The task is to find, among 12 crystals that contain phosphorus, a crystal whose minimum direct gap is 0.52 eV to within 0.04 eV. Each candidate is calculated in turn with LDA, using FLEUR. All calculations start from structures that were relaxed with PBE in a previous step.

Below you find the mean atomic mass of each candidate, taken as known before the search starts.

<table>
<tr><th>candidate</th><th>structure</th><th>mean atomic mass (u)</th></tr>
<tr><td>Al2SbP</td><td>P-4m2</td><td>51.7</td></tr>
<tr><td>Al2AsP</td><td>R3m</td><td>40.0</td></tr>
<tr><td>Li3LaSbP</td><td>P3m1</td><td>52.1</td></tr>
<tr><td>Al2InP3</td><td>Imm2</td><td>43.6</td></tr>
<tr><td>GaAlP2</td><td>P-4m2</td><td>39.7</td></tr>
<tr><td>Ga3InP4</td><td>R3m</td><td>56.0</td></tr>
<tr><td>Ga4AsP3</td><td>P-43m</td><td>55.8</td></tr>
<tr><td>AlInP2</td><td>R3m</td><td>50.9</td></tr>
<tr><td>AlBSbP</td><td>R3m</td><td>47.6</td></tr>
<tr><td>Al2AsP</td><td>P-4m2</td><td>40.0</td></tr>
<tr><td>InBSbP</td><td>R3m</td><td>69.6</td></tr>
<tr><td>Ga2AsP</td><td>P-4m2</td><td>61.3</td></tr>
</table>

For crystals that contain phosphorus, earlier results suggest that a higher mean atomic mass mostly goes with a smaller minimum direct gap. This trend helps us decide which candidate to try next.

Our first choice is Al2AsP (R3m). Its minimum direct gap is 1.98 eV. Because the value is above the target, we look for a higher mean atomic mass and take InBSbP (69.6 u). Its result is 0.51 eV. That makes this crystal the one sought, and no further candidates need to be checked.